Search over biaxial strain in the (001) plane for a target density in TaW (Cmmm)

Search log for TaW (Cmmm): which biaxial strain in the (001) plane gives a density of 17.92 g/cm³, with a tolerance of 0.03 g/cm³? Each point is a PET-OMat-S calculation in UPET. Of all possible settings, only -1.2, 0, +1.2 and +2.4 % can be used in a run.

A first run is made at 0 % and gives 17.74 g/cm³.

Current result is too low, and stretching a crystal usually lowers its density. That points to −1.2 %, which comes out at 17.93 g/cm³.

Close enough to 17.92 g/cm³. Done after two runs.

By interpolation, the setting for exactly 17.92 g/cm³ is about −1.14 %.